For YAlO3 (P3m1), the pressure giving a lattice parameter a of 3.3035 Å within 0.0006 Å is located with PBEsol calculations in VASP. Calculations are available only at 0, 2, 4 and 6 GPa.

A first run at 0 GPa gives 3.3161 Å. As pressure usually shortens the lattice parameters and the result so far is too high, the search moves to 4 GPa, giving 3.3077 Å. A straight line through the last two runs reaches the target at about 6.0 GPa. The nearest available setting, 6 GPa, gives 3.3032 Å. The target is met at 6 GPa, with 3.3032 Å, after three runs.